### Solution: choosing the biaxial strain in the (001) plane that gives K4CrCuS4 (I222) its wanted volume per atom

Sought is the biaxial strain in the (001) plane that brings the volume per atom of K4CrCuS4 (I222) to 24.08 Å³, to within 0.05 Å³, as calculated with LDA in CP2K. At settings other than -1, 0, +1 and +2 %, no runs are possible.

The first run, at +2 %, gives 24.24 Å³. So far the result is too high, and stretching a crystal usually gives it more volume. This points to 0 % as the next setting. It gives 23.72 Å³. From the last two runs, a linear estimate gives about +1.4 %. Of the settings available, +1 % is nearest: 23.98 Å³. The target of 24.08 Å³ lies between the results for +1 % and +2 %, which are neighbouring settings, but neither result is within the tolerance. The closest is +1 %, with 23.98 Å³. A straight line between the two results reaches the target at about +1.4 %.